The question was at which biaxial strain in its plane the film height of GaInTeSe (single layer) reached 5.25 Å, within 0.01 Å. It was answered with PET-MAD-S 1.6 calculations in UPET 0.3.1. Runs were available for -1.2, 0, +1.2 and +2.4 %, and only for these.

At 0 %, the starting point, the result was 5.21 Å.

The value was below the target. With one run only the direction was unknown, so -1.2 % was tried next, giving 5.25 Å.

This was within the tolerance, and the search ended after two runs.